**Solving for the biaxial strain in the (0001) plane at which Al2InAs3 (P3m1) reaches a target mean nearest-neighbour distance**

At which biaxial strain in the (0001) plane does the mean nearest-neighbour distance of Al2InAs3 (P3m1) come to 2.4756 Å, within 0.0010 Å? We answer this with r2SCAN calculations in GPAW 26.7.0. The available settings are -3, -2, -1 and 0 %. No others can be used.

At −3 %, the first run yields 2.4601 Å. The value so far is too low. We know that stretching a crystal usually moves its atoms apart. The next setting is therefore −2 %. It gives 2.4702 Å. Draw a straight line through the last two points. It meets the target near −1.5 %. At −1 %, the closest setting, we get 2.4762 Å. This is within the tolerance. The search ends.